The objective was a volume per atom of 23.12 Å³ (tolerance 0.02 Å³) for LaPd2Sb2 (P4/nmm), adjusted through the biaxial strain in the (100) plane. Runs were done in VASP with r2SCAN. Runs were possible only at -1, -0.5, 0, +0.5 and +1 %.

Run one was done at 0 % and gave 22.97 Å³.

Because stretching a crystal usually gives it more volume, and because the value so far was too low, the search continued with +1 %. This run gave 23.11 Å³.

This satisfied the target value, 23.12 Å³, within the tolerance. The search was stopped after two runs.